Calculations with r2SCAN in GPAW, one candidate at a time, are used to find which of 14 single layers has an electron affinity of 1.68 eV, allowing 0.08 eV. The geometry of each crystal came from an earlier relaxation with PBE, a method other than the one used for the values here. Earlier calculations already provide the band gap of each candidate, listed in the table below.

```
candidate     band gap (eV)
ZrHf2TeSe3S2           0.45
Bi2Se3                 1.17
Hf2TeSeS2              0.34
CrI2Cl                 1.66
VReMo2S8               1.41
FeCl3                  1.37
Sc2Ge2S5               1.24
GaS                    2.80
Bi2S3                  1.37
Bi2Te2Se               1.13
ZrHfSe2S2              0.86
TiS2                   0.27
MgO                    3.51
Bi2Te3                 1.24
```

Among single layers, the band gap and the electron affinity tend to move in opposite directions in earlier results, so a larger band gap points to a smaller electron affinity. This helps decide where to look.

1. To start with, Bi2Te2Se is calculated and gives 4.57 eV.
2. Being too high, the result points towards a larger band gap, so MgO is tried next. Its band gap is 3.51 eV, and it yields 1.68 eV.

The result sits close enough to the target to settle the matter, and the search ends with this crystal after two runs.